For Na3Hg (Fm-3m), the task is to locate the pressure that gives a density of 4.46 g/cm³, with a tolerance of 0.06 g/cm³. The runs are done with PBEsol in VASP 6.6.1. Runs exist for 0, 1.5, 3, 4.5 and 6 GPa and for no other settings, so the question has to be answered on this grid.

At 0 GPa, the starting point, the result is 4.10 g/cm³. As pressure raises the density, and the present value is too low, the search moves towards 3 GPa. With this setting we obtain 4.76 g/cm³. From a straight line through the two latest points, the target should lie near 1.6 GPa. The closest setting available, 1.5 GPa, yields 4.47 g/cm³. This result is close enough to the target of 4.46 g/cm³, and the search stops after three runs.